Calculations with GPAW at the rSCAN level were carried out candidate by candidate to find which of 11 crystals of space group P3m1 has a band gap of 0.461 eV within 0.100 eV. The geometries were taken from earlier relaxations performed with PBEsol. For every candidate, the mean atomic mass was available beforehand and is given below.

```json
[
  {"candidate": "AlB3AsP3", "mean atomic mass (u)": 28},
  {"candidate": "AlGa5N6", "mean atomic mass (u)": 38},
  {"candidate": "AlGa2AsP2", "mean atomic mass (u)": 51},
  {"candidate": "GaAlSb2", "mean atomic mass (u)": 85},
  {"candidate": "Ni2NCl", "mean atomic mass (u)": 42},
  {"candidate": "BeGeAs2", "mean atomic mass (u)": 58},
  {"candidate": "InAuSb2", "mean atomic mass (u)": 139},
  {"candidate": "Al6AsP5", "mean atomic mass (u)": 33},
  {"candidate": "NaAgB2H8", "mean atomic mass (u)": 13},
  {"candidate": "Ge2Sn", "mean atomic mass (u)": 88},
  {"candidate": "InB3AsN3", "mean atomic mass (u)": 33}
]
```

Earlier results for crystals of space group P3m1 show that those with a higher mean atomic mass mostly have a smaller band gap. This guides the choice among the candidates.

A first calculation for NaAgB2H8 gives 3.772 eV. As the result is too high, Ge2Sn was taken next because of its higher mean atomic mass, 88 u, and it gives 0.000 eV. On a linear estimate from the two most recent results, the target corresponds to a mean atomic mass near 79 u. The closest remaining candidate is GaAlSb2, at 85 u. Its result is 0.531 eV. This crystal is therefore the one that was looked for, and the search ends after three runs.